Screening of crystals of space group I4/mmm that contain oxygen for a given mean nearest-neighbour distance

Calculations with WC in SIESTA 5.4.2 are made for one candidate at a time to find which of 14 crystals of space group I4/mmm that contain oxygen has a mean nearest-neighbour distance of 2.047 Å to within 0.010 Å.

The table below gives the mean atomic mass of every candidate, known in advance.

```
candidate    mean atomic mass (u)
Ba2ScGaO4F2                 49.13
La2AuO4                     76.97
SiPb2O4                     72.35
Ba2TiO4                     55.22
NaAgO                       48.95
Ca2SiO4                     24.61
La2CuO4                     57.91
La2PtO4                     76.70
RbAgO                       69.78
Ba2HfO4                     73.88
PdPb3O4                     99.00
Mg3Sn2As2O2                 54.69
Zr2N2O                      45.29
Ba2ZrO4                     61.41
```

Guiding rule, from earlier results for crystals of space group I4/mmm that contain oxygen: the mean atomic mass and the mean nearest-neighbour distance mostly rise together, so a higher mean atomic mass points to a larger mean nearest-neighbour distance. Run 1: La2PtO4, 2.223 Å. Above target. The next candidate, Ba2ScGaO4F2, has a lower mean atomic mass of 49.13 u and returns 2.173 Å. Too high. Moving to a lower mean atomic mass, Ca2SiO4 (24.61 u) is calculated and yields 1.939 Å. This is too low, so a crystal with a higher mean atomic mass is next: Zr2N2O, with 45.29 u. It gives 2.039 Å. This is the crystal that was looked for, and the search ends.